Biaxial strain in the (0001) plane as a handle on the density of Al4Se3S (P3m1)

What we want is the biaxial strain in the (0001) plane at which Al4Se3S (P3m1) has a density of 3.361 g/cm³, give or take 0.010 g/cm³. To find it, we run PET-OMAD-S+D3(BJ) calculations in UPET. The runs available to us cover -1.5, 0, +1.5 and +3 %, and nothing in between.

Our first run is at 0 %, and it returns 3.472 g/cm³. Here is the reasoning. The value is too high, and stretching a crystal usually lowers its density. Following that, we pick +3 % and get 3.334 g/cm³. With the target somewhere between 0 % and +3 %, we pick +1.5 % between them, and the result is 3.404 g/cm³. So the search ends without a hit. +1.5 % and +3 % are neighbours, and 3.361 g/cm³ falls between their results, but neither is within the tolerance. The closer one is +3 %, at 3.334 g/cm³. A straight line between the two reaches 3.361 g/cm³ at about +2.4 %.

Below is every run from the steps above, kept in the order they happened.

| strain (%) | density (g/cm³) |
|---|---|
| 0 | 3.472 |
| 3 | 3.334 |
| 1.5 | 3.404 |